Search among crystals that contain carbon for a crystal with a specified shear modulus

Among 10 crystals that contain carbon, the aim was to find one with a shear modulus of 56.19 GPa within 6.00 GPa. The shear modulus was calculated for one candidate at a time with PET-OMat-S in UPET.

The formation energy of each candidate, known from earlier calculations, is listed below.

```
candidate	formation energy (eV/atom)
Ta5VC6 (C2/m)	-0.5952
Si6GeSn2C3 (Cm)	0.3525
Mn6Cd2CN (P4/mmm)	-0.0569
ZrNbC2 (P-3m1)	-0.7268
Cd2Fe3Ni3C2 (P4mm)	0.0647
Ge7Sn8C (F-43m)	0.2013
V3CN2 (C2/m)	-0.8527
TiGeSnC (P3m1)	0.4405
Ge3Pb4C (Amm2)	0.6345
PrCu3C2 (P6/mmm)	0.6322
```

Earlier results for crystals that contain carbon had shown a tendency for those with a higher formation energy to have a lower shear modulus, and the search made use of this. The search began with Ta5VC6, which gave 169.94 GPa. The result was too high, so a crystal with a higher formation energy was chosen next: TiGeSnC, with a formation energy of 0.4405 eV/atom. It gave 26.60 GPa. From the last two results, a straight line indicated a formation energy of about 0.2267 eV/atom. Of the crystals not yet calculated, Ge7Sn8C (0.2013 eV/atom) was closest and gave 26.92 GPa. The result was too low, so a crystal with a lower formation energy was chosen next: Mn6Cd2CN, with a formation energy of -0.0569 eV/atom. It gave 32.66 GPa. The search ended without a match. From the results obtained and the rule that guided the search, the formation energy of the wanted crystal was expected to lie between -0.5952 eV/atom and -0.0569 eV/atom, but none of the untried candidates fell in that range. The closest result was that of Mn6Cd2CN, at 32.66 GPa.